At what share of Se replaced by Te does the shear modulus of MgSe (rock salt) come to 34.27 GPa, within 0.50 GPa? Calculations with PBEsol in the unnamed code answer this. The available settings are limited to 0, 16.7, 66.7, 83.3 and 100 %.

We start at 0 % and get 44.33 GPa. The first run already used a setting at one end of the range, and its result came out too high. That leaves only the settings on one side, so the next run uses 16.7 %, which gives 41.34 GPa. A linear estimate from the last two runs points to about 56 %. The nearest setting we can use is 66.7 %, and it gives 35.56 GPa. Drawing a straight line through the last two results, we expect the target near 78 %. We take the closest available setting, 83.3 %, and get 34.21 GPa. The result falls within the tolerance, so the search is finished after four runs.